Determination of the pressure that yields a prescribed minimum direct gap in GaInP2 (R3m)

The pressure at which the minimum direct gap of GaInP2 (R3m) reaches 1.525 eV, within 0.006 eV, is sought here by calculations with HSE06@PBE in GPAW. The crystal structures had previously been relaxed with PBEsol. The settings considered here are restricted to 0, 0.5, 1 and 1.5 GPa.

An initial run is made at 0 GPa and results in 1.454 eV. The first calculation used the setting at one end of the range and gave a value below the target. The search was accordingly restricted to the remaining side, where 0.5 GPa yielded 1.491 eV.

A linear estimate from the last two runs places the target near 0.96 GPa. The closest setting available is 1 GPa, and it yields 1.528 eV. The target is thus reached within the tolerance, and the search was completed after three runs.